### Control of the minimum direct gap of Li2TaSbO6 (R3) by pressure

We determine, with PBE in VASP, the pressure at which Li2TaSbO6 (R3) attains a minimum direct gap of 3.593 eV to within 0.010 eV. The accessible settings are restricted to 0, 3, 6, 9 and 12 GPa.

We begin at 0 GPa and obtain 3.358 eV.
An end setting was tried first, and its result fell below the target. Settings on one side are left, so 3 GPa is run next, yielding 3.451 eV.
Moving further in the same direction, to 9 GPa, yields 3.598 eV.
This meets the target: 9 GPa gives 3.598 eV, after three runs in total.
Between the runs, interpolation gives about 8.80 GPa for exactly 3.593 eV.

The table below lists every run in chronological order.

```
pressure (GPa),minimum direct gap (eV)
0,3.358
3,3.451
9,3.598
```